Which of 10 crystals with the half-Heusler structure has a band gap of 3.48 eV, within 0.20 eV? We calculate the band gap one candidate at a time with LDA in PySCF. The calculations start from structures already relaxed with PBEsol. The mean atomic mass is known beforehand for every candidate, as the table shows.

```
candidate  mean atomic mass (u)
CaHF                       20.0
TiNiSn                     75.1
ErNiBi                    145.0
PbHF                       75.7
BaHF                       52.4
SrHF                       35.9
TiNiGe                     59.7
LiMgN                      15.1
NbFeSb                     90.2
ScNiBi                    104.2
```

Among crystals with the half-Heusler structure, a higher mean atomic mass mostly goes with a smaller band gap, according to earlier results. This guides our choice of candidates.

The search begins with PbHF and obtains 0.00 eV. The value lies below the target, so the next candidate has a lower mean atomic mass: CaHF at 20.0 u, giving 4.47 eV. A linear estimate from the last two results suggests a mean atomic mass of roughly 32.3 u. The closest remaining candidate is SrHF (35.9 u), which yields 4.37 eV. The value lies above the target, so the next candidate has a higher mean atomic mass: BaHF at 52.4 u, giving 3.57 eV. The result satisfies the target 3.48 eV, so the search ends here. It takes four runs.